Here is the question. Which of these 11 crystals of space group Amm2 that contain oxygen has a volume per atom of 11.3 Å³, within 0.3 Å³? We calculate the volume per atom one candidate at a time, with MACE-MPA-0 in MACE 0.3.16. Each candidate comes with a known mean atomic mass. The table shows these values.

| candidate | mean atomic mass (u) |
|---|---|
| Li8ZrSnO8 | 21.9 |
| WGeO5 | 48.1 |
| Zr2HfSnO8 | 50.6 |
| BaCu2PbO4 | 67.0 |
| Zr2HfVO8 | 45.0 |
| Ba2HfTiO6 | 59.7 |
| Ba2Sr2RuMoO8 | 55.4 |
| Cu2SeSO8 | 30.5 |
| Zr2InTlO6 | 59.8 |
| Zr2AlTlO6 | 51.0 |
| ZnCdSn4O10 | 50.8 |

We can lean on earlier results for crystals of space group Amm2 that contain oxygen. In those, the volume per atom is mostly larger where the mean atomic mass is higher. So we pick candidates with that in mind.

We calculate Zr2AlTlO6 first and get 18.8 Å³.

That is too high. So we want a crystal whose mean atomic mass is lower. We take Li8ZrSnO8, with a mean atomic mass of 21.9 u. It gives 11.1 Å³.

That result falls inside the tolerance. The search ends here with this crystal, after two runs.